The question is at which biaxial strain in the (010) plane the mean nearest-neighbour distance of Ba4P2ClF (C2/m) comes to 3.174 Å, within 0.001 Å. It is settled by PBE+D4 calculations run in CP2K 2026.2. Calculations are available at -0.5, 0, +0.5 and +1 % and at no other settings.

At 0 % the result is 3.170 Å. Next run: +0.5 %, chosen because the value is too low and stretching a crystal usually moves its atoms apart. It gives 3.175 Å.

The search ends with this run, as the result lies within the tolerance. Exactly 3.174 Å would need about +0.400 %, interpolated between the runs.